Finding the pressure at which SiO2 (rutile) reaches a given band gap

Aim: find the pressure at which SiO2 (rutile) has a band gap of 8.31 eV (tolerance 0.05 eV). Method: G0W0@PBE, run in ABINIT 10.8.3. The crystal structures used here come from relaxations done with PBEsol. Possible settings for the runs: 0, 4, 8 and 16 GPa only.

Began at 16 GPa and got 8.85 eV.

An end setting was used first and its value is too high. Only one side is left to search, and 8 GPa comes next, with 8.42 eV.

Still short of the target after the last step, so further in the same direction, to 4 GPa. Result: 8.19 eV.

Between 4 GPa and 8 GPa there is no further setting, and the target of 8.31 eV sits between them. Neither result is within tolerance. Nearest: 8 GPa, giving 8.42 eV. Interpolating linearly gives about 6.1 GPa.